# Finding the pressure at which GaB2PN2 (P3m1) reaches a given lattice parameter c

We seek the pressure at which GaB2PN2 (P3m1) has a lattice parameter c of 7.37 Å. A deviation of 0.01 Å is accepted. The lattice parameter c is calculated with PET-OMat-S, using UPET. Only the settings 0, 5, 10 and 15 GPa can be computed. Values between them are not available.

At 0 GPa, the starting point, the value is 7.46 Å. The current value is too high. We recall that pressure usually shortens the lattice parameters. This points to 5 GPa as the next setting, and the calculation gives 7.41 Å. A straight line through the last two runs reaches the target at about 9.0 GPa. The nearest available setting is 10 GPa. It gives 7.37 Å. This lies within the tolerance of the target, so the search ends.

For reference, the runs are listed below in the order in which they were made.

<table>
<tr><th>pressure (GPa)</th><th>c (Å)</th></tr>
<tr><td>0</td><td>7.46</td></tr>
<tr><td>5</td><td>7.41</td></tr>
<tr><td>10</td><td>7.37</td></tr>
</table>